# Exercise: a search through crystals that contain nitrogen for a chosen c-axis Drude plasma energy

Here we search for a c-axis Drude plasma energy of 6.2 eV, within 0.2 eV, among 12 crystals that contain nitrogen. Candidates are calculated one at a time with PBEsol in Quantum ESPRESSO.

For each candidate, the Fermi velocity is known from earlier calculations, as shown in the table.

```
candidate       mean Fermi velocity (×10⁵ m/s)
Zr2CN (R-3m)                             8.168
ZrHfCN (R3m)                             8.512
HfTiN2 (R3m)                             4.767
Ti2AlN (R3m)                             3.478
TiTaCN (R3m)                             6.842
TiMoN (P3m1)                             4.970
Nb2CN (P3m1)                             3.655
NbWCN (P3m1)                             3.928
HfTaCN (R3m)                             7.883
Hf2CN (R-3m)                             9.128
TiNbN2 (R3m)                             4.170
Zr2CN (P4/mmm)                           8.026
```

Earlier results tell us something useful here: among crystals that contain nitrogen, the c-axis Drude plasma energy is mostly higher when the Fermi velocity is higher. The choice of candidates follows this trend.

We start with HfTaCN. Its c-axis Drude plasma energy is 5.7 eV. The value is too low, so we choose ZrHfCN, which has a higher Fermi velocity of 8.512 ×10⁵ m/s. The calculation gives 6.6 eV. From a linear estimate based on the last two runs, the target should lie at a Fermi velocity near 8.232 ×10⁵ m/s. The closest candidate left is Zr2CN (R-3m), with 8.168 ×10⁵ m/s. Its result is 6.5 eV. Too high. Next is Zr2CN (P4/mmm), whose Fermi velocity is lower, at 8.026 ×10⁵ m/s. Its result is 6.4 eV. That is close enough to the target of 6.2 eV, so the search ends with this crystal after four runs.